We look for the thickness of a film with (110) faces that brings the minimum direct gap of SnSe2 (I-42d) to 1.16 eV, with a tolerance of 0.01 eV. Each run uses PW91 in PySCF. The crystal structures were relaxed with PBE before these calculations. Only the settings 8.9, 13.4, 17.8 and 22.3 Å are available for runs.

You start at 17.8 Å and obtain 1.10 eV. This lies too low. To learn which way the value moves, a second run at 22.3 Å follows, giving 1.07 eV. That step made things worse, so you turn back and try 13.4 Å, which yields 1.16 eV. With this result the search is complete.